## Finding the pressure that gives SiGe5 (P3m1) a chosen density

Which pressure gives SiGe5 (P3m1) a density of 4.718 g/cm³? A deviation of up to 0.007 g/cm³ is accepted. The density is calculated with PBE in CP2K 2026.2. The available settings are 0, 0.5, 1 and 1.5 GPa. No others can be computed.

At 0 GPa, the result is 4.619 g/cm³.

The value so far is too low. Since pressure raises the density, the next setting is 0.5 GPa. It gives 4.660 g/cm³.

By a linear estimate, the target lies at about 1.21 GPa. The closest available setting is 1 GPa, and it gives 4.696 g/cm³.

Assuming a straight line through the last two runs, the target falls at about 1.31 GPa. The nearest setting, 1.5 GPa, gives 4.731 g/cm³.

No setting meets the target of 4.718 g/cm³. The neighbouring settings 1 GPa and 1.5 GPa bracket it, but neither result is within the tolerance. The closer one is 1.5 GPa, with 4.731 g/cm³. A straight line between the two results reaches 4.718 g/cm³ at about 1.31 GPa.